The minimum direct gap of Ba2AgSbO6 (I4/m) depends on the strain along [001] under uniaxial stress. Which strain along [001] under uniaxial stress gives 1.20 eV, within 0.01 eV? revTPSS calculations in VASP 6.6.1 are used to find out. Before these calculations, all structures had been relaxed with HSE06. Runs are available only at -2.4, -1.2, 0, +1.2 and +2.4 %.

Run 1 at −2.4 % gives 1.07 eV. The first run used the setting at the end of the range, and its value was too low. Only settings on one side remain. The next run uses −1.2 % and gives 1.11 eV. A straight line through the two latest runs meets the target at about +1.5 %. At +1.2 %, the nearest setting, the run gives 1.18 eV. A linear estimate from the last two runs puts the target at about +1.9 %. The next run is at +2.4 %, the nearest setting. Result: 1.20 eV. This meets the target. At +2.4 % the value is 1.20 eV. The search took four runs.